Among 17 crystals of three elements, one with a minimum direct gap of 7.484 eV to within 0.200 eV was sought. Candidates were calculated one at a time with PBE0@PBE in GPAW. All crystal structures were relaxed beforehand with PBEsol. Below, the candidates are listed together with their mean atomic mass, which is known beforehand.

\begin{tabular}{lr}
\hline
candidate & mean atomic mass (u) \\
\hline
Ga2AsP (P3m1) & 61 \\
CdTeO4 (Pmn2\_1) & 51 \\
ZnCd3Te4 (P-43m) & 114 \\
Ba2SnO4 (Pnma) & 65 \\
Si2GeN4 (Pm) & 26 \\
CsAgCl2 (Cmcm) & 78 \\
IClO (R-3) & 59 \\
ZnGa2O4 (spinel) & 38 \\
LuGaO3 (P6\_3/mmc) & 59 \\
LuNbO4 (P-4m2) & 55 \\
AlGa2N3 (P6\_3mc) & 35 \\
Al3GaO6 (Pm) & 25 \\
LaAlO3 (Imma) & 43 \\
Zr5SiN8 (F-43m) & 43 \\
CsPbBr3 (cubic perovskite) & 116 \\
K4HF3 (P4/mmm) & 27 \\
CaSO4 (F-43m) & 23 \\
\hline
\end{tabular}

For crystals of three elements, earlier results indicate that the minimum direct gap is mostly smaller where the mean atomic mass is higher. This relation was used to choose candidates. First in line is Al3GaO6, yielding 5.476 eV. Since the value falls short, a candidate with a lower mean atomic mass comes next. That is CaSO4 (23 u), which gives 7.447 eV. This matches 7.484 eV within the tolerance, and the search ends with this crystal.